Which of 11 crystals that contain zinc comes to a band gap of 1.5 eV, give or take 0.1 eV? To find out, HSE06@PBE calculations in GPAW are run for one candidate at a time. Structural relaxation was done separately, with PBEsol, prior to the calculations reported here.

Already known for all of them, the mean atomic mass is shown in the following table.

| candidate | structure | mean atomic mass (u) |
|---|---|---|
| ZnCdRh4O8 | F-43m | 51.2 |
| ZnCd4Se5 | Cm | 91.0 |
| Mg3ZnSi4N8 | P1 | 22.7 |
| MgZnO2 | Pmm2 | 30.4 |
| MgZn2Cd2O5 | Cm | 46.0 |
| K2ZnO2 | Immm | 35.1 |
| MgZnSn2O6 | Pm | 42.3 |
| MgZn2O3 | Immm | 33.8 |
| ZnCd2S3 | Imm2 | 64.4 |
| Zn4CdO5 | Cm | 45.4 |
| Na2Zn2S3 | P2_1/c | 39.0 |

Earlier results for crystals that contain zinc point to a tendency for the band gap to be smaller when the mean atomic mass is higher, and the search makes use of this.

Starting with MgZn2Cd2O5, the calculation gives 2.0 eV. As the result is too high, the search moves to a higher mean atomic mass and takes ZnCdRh4O8 (51.2 u), which comes out at 2.4 eV. With ZnCdRh4O8 the value went the wrong way, despite what the mean atomic mass suggested, so more than the mean atomic mass is at work here. Further candidates follow. Since the result lies above the target, the next candidate should have a higher mean atomic mass. The crystal ZnCd2S3, with 64.4 u, gives 2.3 eV. Since the result lies above the target, the next candidate should have a higher mean atomic mass. The crystal ZnCd4Se5, with 91.0 u, gives 1.5 eV. The value is close enough to the target of 1.5 eV, so the search ends with this crystal.